Here the question is which crystal among 10 crystals of two elements reaches a maximum zone-centre phonon frequency without LO shift of 371.0 cm⁻¹, within 20.0 cm⁻¹. We calculate the maximum zone-centre phonon frequency without LO shift candidate by candidate with LDA in GPAW 26.7.0.

Before starting, we gather the volume per atom of each candidate from earlier calculations in the following table.

| candidate | volume per atom (Å³) |
|---|---|
| TaS2 (CdI2 type) | 17.876 |
| FeS2 (Pnnm) | 12.725 |
| SrCd (CsCl type) | 29.782 |
| TaPt (Pmma) | 15.604 |
| MgAg2 (Immm) | 16.532 |
| Cu3N (ReO3 type) | 13.011 |
| CoN (zinc blende) | 9.083 |
| RuGe (CsCl type) | 13.199 |
| TiC (rock salt) | 9.694 |
| V2N (I4_1/amd) | 10.191 |

We can guide the search with a trend seen in earlier results for crystals of two elements: where the volume per atom is larger, the maximum zone-centre phonon frequency without LO shift is mostly lower.

Our first choice is SrCd. Its maximum zone-centre phonon frequency without LO shift is 112.0 cm⁻¹.

Too low. A crystal with a smaller volume per atom should bring us closer, so we try TaS2 with 17.876 Å³, which gives 377.5 cm⁻¹.

That makes this crystal the one sought, and no further candidates need to be checked.